Screening crystals of space group Imm2 that contain phosphorus for a target formation energy

This search looked for a crystal among 12 crystals of space group Imm2 that contain phosphorus whose formation energy was −0.23 eV/atom to within 0.03 eV/atom. Each candidate was calculated separately with PBE in GPAW 26.7.0. The following values of volume per atom, one per candidate, came from earlier calculations.

| candidate | volume per atom (Å³) |
|---|---|
| NbVP2 | 14.740 |
| VCrP2 | 12.863 |
| In5AsP4 | 26.877 |
| HfVP2 | 15.911 |
| NbVAsP | 15.665 |
| B5P3N2 | 9.273 |
| Al7As6P | 23.184 |
| Al2GaAsP2 | 21.891 |
| TaVAsP | 15.675 |
| AlIn4P5 | 25.083 |
| In5SbAs2P2 | 29.299 |
| Al3As2P | 22.652 |

Among crystals of space group Imm2 that contain phosphorus, a larger volume per atom had mostly gone with a higher formation energy in earlier results, and the choice was guided by this. The first candidate was Al3As2P, with a formation energy of −0.53 eV/atom. The value was too low. The search moved to a larger volume per atom with In5AsP4 (26.877 Å³), which gave −0.25 eV/atom. This crystal was within the tolerance of the target, and the search ended after two runs.